The target was a bulk modulus of 65.02 GPa, with a tolerance of 7.00 GPa, and the candidates were 9 crystals of three elements. Each run used SevenNet-l3i5+D3(BJ) in SevenNet and covered a single candidate.

Before the search, we gathered the mean nearest-neighbour distance of each candidate from earlier calculations:

\begin{tabular}{lr}
\hline
candidate & mean nearest-neighbour distance (Å) \\
\hline
GaIn4P5 (I-4) & 2.46 \\
AlInO3 (R3m) & 1.95 \\
Zr2Se3S (Cm) & 2.63 \\
Al3InO6 (Cm) & 1.83 \\
Sc5AlN6 (P2/m) & 2.18 \\
MgZnSe2 (R3m) & 2.48 \\
Si11GeN16 (P1) & 1.73 \\
Ga3In4As7 (R3m) & 2.54 \\
GePbO4 (Cmmm) & 1.96 \\
\hline
\end{tabular}

The choice was guided by earlier results for crystals of three elements: among them, a larger mean nearest-neighbour distance mostly came with a lower bulk modulus. A first run was made for AlInO3, giving 184.91 GPa. Since the last result was too high, a candidate with a larger mean nearest-neighbour distance was taken. For MgZnSe2 (2.48 Å), 53.28 GPa was obtained. According to a straight line through the two latest points, the target corresponded to a mean nearest-neighbour distance near 2.43 Å. We chose GaIn4P5, whose mean nearest-neighbour distance of 2.46 Å came closest, and obtained 61.57 GPa. The value was close enough to 65.02 GPa, and the search stopped with this crystal.